Calculations with GFN1-xTB in tblite 0.8.0 are carried out at several values of the pressure until the density of Al2Ga5SbAs6 (R3m) lies within 0.030 g/cm³ of 4.968 g/cm³. Results can be obtained at 0, 2, 4, 6 and 8 GPa and at no other setting.

The search begins at 0 GPa, which gives 4.815 g/cm³. The search has so far produced a value that is too low. Because pressure raises the density, it proceeds to 4 GPa, where the result is 5.109 g/cm³. Linear estimation from the last two runs suggests 2.1 GPa. Taking the nearest available setting, 2 GPa, one obtains 4.971 g/cm³. This falls within the tolerance of the target, so the search ends.